# Selecting among films that contain aluminium by ionisation energy

Target: an ionisation energy of 4.96 eV, within 0.10 eV. Candidates: 14 films that contain aluminium. Method: HSE06@PBE in GPAW, one crystal per run. Keep in mind that the geometries come from an earlier relaxation with r2SCAN.

From earlier calculations, the band gap of each candidate is already known:

| candidate | crystal structure | film | band gap (eV) |
|---|---|---|---|
| AlGaInP3(010) | Cm | 5.9 Å | 1.3 |
| AlInO3(11-20) | R3m | 8.1 Å | 3.1 |
| Al5SbAs3P(010) | Cm | 8.1 Å | 1.8 |
| GaAlSb2(010) | Pmc2_1 | 7.5 Å | 1.3 |
| AlGa2As3(010) | Cmc2_1 | 6.9 Å | 2.1 |
| Al2GaB3N6(10-10) | P31m | 8.6 Å | 3.9 |
| Al2GaAs2P(010) | Imm2 | 11.9 Å | 1.8 |
| Ga3AlAs4(11-20) | P3m1 | 8.0 Å | 2.1 |
| AlGa4As5(100) | Imm2 | 6.0 Å | 0.9 |
| AlInP2(100) | P-4m2 | 10.0 Å | 1.6 |
| AlBPN(11-20) | P3m1 | 9.5 Å | 2.4 |
| Al2In3As3P2(010) | Cm | 4.1 Å | 2.5 |
| K2NaAlF6(110) | Fm-3m | 11.5 Å | 7.5 |
| AlGa2Sb3(100) | I-4m2 | 6.6 Å | 0.6 |

In earlier results for films that contain aluminium, candidates with a larger band gap mostly showed a higher ionisation energy. That trend guides the selection here. Starting with AlGaInP3(010), we obtain 5.93 eV. To bring the value down toward the target, we try a smaller band gap. AlGa2Sb3(100), at 0.6 eV, gives 5.02 eV. This crystal meets the target of 4.96 eV within the tolerance, so it is the one we were looking for, found after two runs.